Calculations with LDA in Elk were used to establish the strain along [0001] under uniaxial stress at which AlSb (wurtzite) attained a minimum direct gap of 0.798 eV, with a tolerance of 0.010 eV. Structural relaxation had been carried out beforehand with r2SCAN, and those structures were used without change. The grid of settings comprised -2.25, -1.5, -0.75 and 0 % only.

The first run, at 0 %, gave 0.908 eV. Since the result from the extreme setting used first was too high, all remaining candidates lay on one side of it. The run with -0.75 % followed and yielded 0.853 eV. A straight line through the last two runs reached the target at about -1.50 %. The nearest available setting was -1.5 %, which gave 0.796 eV. The search was thus concluded at -1.5 %, with a value of 0.796 eV after three runs.